Target: a minimum direct gap of 1.412 eV ± 0.030 eV. Candidates: 8 crystals that contain gallium. Method: revPBE+D3(BJ), Quantum ESPRESSO 7.5, one candidate per run. Geometries were taken from a prior relaxation with PBE+D3(BJ). The mean atomic mass of each candidate is already known and is listed below.

\begin{tabular}{lrr}
\hline
candidate & structure & mean atomic mass (u) \\
\hline
GaInSe2 & R3m & 85.62 \\
Ga4TeSe2S & P3m1 & 74.56 \\
Ga4Se3S & P3m1 & 68.48 \\
GaAuCl4 & C2/m & 68.08 \\
Ga3InSe3S & P3m1 & 74.12 \\
GaS & R-3m & 50.89 \\
GaSe & R3m & 74.35 \\
GaIn3Se2S2 & P3m1 & 79.53 \\
\hline
\end{tabular}

The choice is guided by earlier results for crystals that contain gallium: in most of them, a higher mean atomic mass is accompanied by a smaller minimum direct gap.

The first candidate is Ga4Se3S, and its minimum direct gap comes out at 1.016 eV. This is too low, so a crystal with a lower mean atomic mass is taken next: GaS, with 50.89 u. It gives 1.634 eV. This is too high, so a crystal with a higher mean atomic mass is taken next: GaAuCl4, with 68.08 u. It gives 1.423 eV. This crystal meets the target of 1.412 eV, which concludes the search after three runs.